Tuning the electron affinity of LuYCl6 (C2) by number of layers

LuYCl6 (C2): which number of layers gives an electron affinity of 3.307 eV, to within 0.009 eV? Calculations with PBE+D3(BJ) in VASP 6.6.1 should answer this. We are restricted to 1, 2, 3 and 4 layers. Any other setting cannot be run.

Run 1, at 1 layer, gives 3.203 eV. A value below the target at the end of the range leaves only one direction open. The run with 2 layers comes next and gives 3.309 eV. That meets the target of 3.307 eV within tolerance. No further runs needed.